Tuning the lattice parameter a of Si5Ge4C3 (P3m1) through the pressure

The task was to set the pressure so that Si5Ge4C3 (P3m1) had a lattice parameter a of 3.582 Å, within 0.004 Å. Calculations with PBE+D3(BJ) in VASP answered it. The available settings were 0, 2, 4 and 6 GPa. No others could be used.

First we tried 0 GPa. That gave 3.643 Å.

The current value was too high. The next step followed from the fact that pressure usually shortens the lattice parameters. We chose 2 GPa. It gave 3.611 Å.

Fitting a straight line to the last two points gave about 3.8 GPa. At 4 GPa, the nearest available setting, the value was 3.582 Å.

The result was close enough to the target of 3.582 Å. The search ended after three runs.